### AlAgS2 (P3m1): adjusting share of S replaced by Se to reach a prescribed lattice parameter c

The aim is to find the share of S replaced by Se at which the lattice parameter c of AlAgS2 (P3m1) reaches 6.819 Å, within 0.003 Å. This is determined by a series of PBEsol calculations in the unnamed code. Within this study, a crystal can be evaluated at 0, 5.56, 12.5 and 25 % only.

Starting at 12.5 %, one obtains 6.794 Å. The result lies below the target. To establish which way to proceed, the calculation is repeated at 0 %, with the result 6.754 Å. A linear estimate from the two latest runs gives approximately 20.3 %. The nearest available setting is 25 %, where the result is 6.820 Å. This is within the tolerance around the target, and no further runs are needed. The search required three runs in total.